**Finding the strain along [110] under uniaxial stress at which LaAlO3 (cubic perovskite) reaches a target minimum direct gap**

At which strain along [110] under uniaxial stress does the minimum direct gap of LaAlO3 (cubic perovskite) reach 3.533 eV, within 0.020 eV? This question is answered by calculations with PBEsol in VASP. Calculations can be carried out only at the following settings: 0, +1, +2 and +3 %.

The run at +2 % serves as a starting point and gives 3.298 eV. The result falls short of the target. With only one run, the direction is not yet known, so +3 % is tried next, giving 3.183 eV. According to a straight line through the last two points, the target lies at roughly 0.0 %. At 0 %, the nearest available setting, the value is 3.525 eV. The result falls within the tolerance, and the search stops after three runs.